The task is to find the biaxial strain in the (0001) plane at which Al2O3 (R3m) has a volume per atom of 8.705 Å³, within 0.010 Å³. The runs use rigid-ion Morse in LAMMPS 22 Jul 2025. The set of possible settings is fixed. It consists of -0.75, 0, +0.75 and +1.5 %.

The first run is at +1.5 %. It gives 8.950 Å³. Because stretching a crystal usually gives it more volume and the current value is too high, the next setting to try is +0.75 %. This yields 8.869 Å³. Draw a straight line through the last two results. It meets the target at roughly -0.77 %. Next run: -0.75 %, giving 8.704 Å³. The result is close enough to the target 8.705 Å³. No further run is needed.